# Tuning the minimum direct gap of WTe2 (single layer) by adjusting the strain along the line at right angles to a shortest lattice vector under uniaxial stress

This search looks for the strain along the line at right angles to a shortest lattice vector under uniaxial stress that brings the minimum direct gap of WTe2 (single layer) to 1.205 eV, with a tolerance of 0.007 eV, using r2SCAN+rVV10 calculations run in VASP 6.6.1. Only the settings -1.6, -0.8, 0, +0.8 and +1.6 % were available for the runs.

A first calculation at 0 % gives a value of 1.164 eV. This is too low, and a single run does not show which way to go. A second run at -0.8 % gives 1.201 eV. The result is close enough to the target of 1.205 eV, and the search stops after two runs.